Setting the volume per atom of TaWMo2S8 (Pmm2) by strain along [001] under uniaxial stress

The aim is to find the strain along [001] under uniaxial stress at which TaWMo2S8 (Pmm2) has a volume per atom of 17.504 Å³ within 0.020 Å³, using PBE+D3(BJ) calculations in VASP. Runs are available only at -1.6, -0.8, 0, +0.8 and +1.6 %.

At 0 %, the starting point, the result is 17.608 Å³. The last result is too high. Given that stretching a crystal usually gives it more volume, the search continues with −1.6 %. The result there is 17.421 Å³. The last two results, joined by a straight line, point to about −0.89 %. We run the nearest available setting, −0.8 %, and obtain 17.515 Å³. The value falls inside the tolerance, and the search ends here.